# On the Young's modulus of crystals of three elements and the choice of a crystal with a set value

The question is which of 15 crystals of three elements has a Young's modulus of 120.62 GPa, within 10.00 GPa. The Young's modulus is calculated with PET-OMat-S in UPET, one candidate at a time. Earlier calculations give the volume per atom for each candidate, as shown below.

| candidate | structure | volume per atom (Å³) |
|---|---|---|
| YSc2N3 | P-3m1 | 12.580 |
| SiSn4Pb3 | Cm | 36.961 |
| Ti4NbN5 | R-3m | 9.893 |
| AlIn5Sb6 | Cm | 35.435 |
| LaCu4Pd | R3m | 16.290 |
| BaPbS2 | P2_1/c | 31.863 |
| K2InTl | F-43m | 34.873 |
| Ni4GeS8 | F-43m | 17.544 |
| CuAuAs | P4/nmm | 17.239 |
| Mn2ZnNi | P4/mmm | 13.060 |
| La2Al3Fe | R-3m | 21.217 |
| Al2In7Ni6 | R3 | 17.256 |
| Nb2W2C3 | I4/mmm | 12.188 |
| HgZnTe2 | P-4m2 | 33.059 |
| InBO3 | R-3c | 10.897 |

In earlier results for crystals of three elements, the Young's modulus mostly falls as the volume per atom rises, and this relation guided which candidate came next.

The initial candidate, La2Al3Fe, has a calculated Young's modulus of 98.03 GPa. The value being too low, the search turns to Ni4GeS8, which has a smaller volume per atom (17.544 Å³). Its calculated value is 50.58 GPa. The outcome for Ni4GeS8 runs counter to the expected trend, so the volume per atom cannot be the sole guide. Since the value falls short of the target, the next candidate is Nb2W2C3, whose volume per atom is smaller at 12.188 Å³. Its result is 401.88 GPa. From the last two results, a linear estimate points to a volume per atom of about 16.476 Å³. Among the crystals not yet calculated, LaCu4Pd lies nearest, at 16.290 Å³, and gives 79.55 GPa. The result lies below the target, and the search moves to a smaller volume per atom. For Mn2ZnNi (13.060 Å³) the calculation yields 123.78 GPa. Its result meets the target of 120.62 GPa within the tolerance, which identifies it as the crystal sought.